We search 16 crystals that contain nitrogen for a Young's modulus of 308 GPa, within 10 GPa, calculating one candidate after another with PBEsol in the unnamed code. For each candidate, the volume per atom is already known from earlier calculations, as listed here.

```
candidate   structure  volume per atom (Å³)
GaInN2         P4/mmm                 11.17
Zr3HfN4        I4/mmm                 11.70
HfMoN2           Pnnm                 10.73
SnN         rock salt                 14.14
ThNCl          P4/nmm                 18.79
TiMoN           I-4m2                 11.70
Y3CdN           Pm-3m                 21.69
ZrHfTiN3         Imm2                 10.92
Al2Ga4PN5          C2                 12.39
Ga2InN3         I-4m2                 12.64
W2PN3              Cm                 10.88
Mg2SiSnN4        P2_1                 12.15
Sc2GaIn2N5       R-3m                 11.35
CrMo3C2N2       P-6m2                  9.53
Ti3VAl2N2        P3m1                 12.48
V6CN2           P-31m                 10.32
```

Among crystals that contain nitrogen, a larger volume per atom has mostly gone with a lower Young's modulus in earlier results. That guides which candidate we try.

The first candidate is CrMo3C2N2, and its Young's modulus comes out as 616 GPa.

Too high. We move to a larger volume per atom and take SnN, with 14.14 Å³, which gives 139 GPa.

A linear estimate through the last two points suggests a volume per atom near 12.51 Å³. Ti3VAl2N2, with 12.48 Å³, is the nearest candidate left, and it gives 310 GPa.

That matches the target 308 GPa within the tolerance, so this is the crystal we wanted.